# Tuning the birefringence of SrTe (rock salt) by changing the strain along [001] under uniaxial stress

Suppose we need the birefringence of SrTe (rock salt) to be -0.007, to within 0.002. At which strain along [001] under uniaxial stress does that happen? Calculations with PBE in VASP can tell us. Keep in mind that runs can only be done at the following settings: -2.4, -1.2, 0, +1.2 and +2.4 %.

The first calculation, at 0 %, gives 0.000. Too high so far. One run is not enough to tell the direction, so the next calculation is at -2.4 %, giving 0.018. A straight line through the last two runs reaches the target at about +0.9 %. The nearest available setting is +1.2 %, which gives -0.008. This result is close enough to the target of -0.007, and the search stops here after three runs.